Using VASP at the PBEsol level, I search 13 crystals with the spinel structure for a minimum optical phonon frequency of 66.5 cm⁻¹, with a tolerance of 4.0 cm⁻¹, calculating one candidate at a time.

For each candidate, earlier calculations provide the volume per atom, which I list below.

| candidate | volume per atom (Å³) |
|---|---|
| In2CdS4 | 22.85 |
| La2MgS4 | 27.36 |
| Cu2WO4 | 11.30 |
| Al2CdS4 | 19.25 |
| ZnIn2S4 | 21.18 |
| Ga2CdO4 | 11.50 |
| MgIn2S4 | 22.23 |
| Al2HgS4 | 19.38 |
| Ga2CdS4 | 19.88 |
| ZnGa2O4 | 10.40 |
| MgIr2O4 | 11.59 |
| Li2WO4 | 10.72 |
| Sc2CdS4 | 21.75 |

Earlier results for crystals with the spinel structure show that those with a larger volume per atom mostly have a lower minimum optical phonon frequency. I use this trend to guide the choice of the next candidate.

I start with Al2CdS4, whose minimum optical phonon frequency comes out as 96.4 cm⁻¹. With the result above the target, I move to In2CdS4, whose volume per atom of 22.85 Å³ is larger. The calculation gives 46.4 cm⁻¹. From a linear estimate based on the last two results, I expect the target near a volume per atom of 21.40 Å³. The nearest remaining candidate is ZnIn2S4, at 21.18 Å³, which yields 48.0 cm⁻¹. With the result below the target, I move to Al2HgS4, whose volume per atom of 19.38 Å³ is smaller. The calculation gives 67.0 cm⁻¹. The value agrees with 66.5 cm⁻¹ within the tolerance, so this crystal is the answer to the search.